The biaxial strain in the (110) plane at which Sn (diamond) attains a prescribed mean nearest-neighbour distance

The aim is to find the biaxial strain in the (110) plane at which the mean nearest-neighbour distance of Sn (diamond) reaches 2.8436 Å within 0.0010 Å. Each run uses r2SCAN in VASP 6.6.1. Only the settings -0.8, 0, +0.8 and +1.6 % are available for calculation.

The first run, at -0.8 %, gives 2.8294 Å. The search has so far given a value that is too low. We used the fact that stretching a crystal usually moves its atoms apart to choose the next setting. That setting is +0.8 %. The result is 2.8503 Å. Drawing a straight line through the last two runs gives about +0.29 %. At 0 %, the nearest available setting, the result is 2.8442 Å. The target is met within the tolerance. The search ends with this run.